The question is at which biaxial strain in the (0001) plane the strain normal to the plane of CrFeO3 (R-3) reaches -1.3 %, within 0.2 %. This can be answered with calculations using r2SCAN in the unnamed code. Only the following settings can be run: -2, -1, +1 and +2 %.

At -2 % the result is 1.9 %.

The value so far is too high. Since a crystal that is stretched in a plane usually gets thinner across it, the next setting to try is +1 %, which gives -0.9 %.

The last step went the right way but not far enough, so the next run is at +2 %, further on. It gives -1.9 %.

Between the neighbouring settings +1 % and +2 % the result passes through -1.3 %, but neither run lands within tolerance, so no setting qualifies. The nearest is +1 %, giving -0.9 %. A linear estimate between the two places the target near +1.4 %.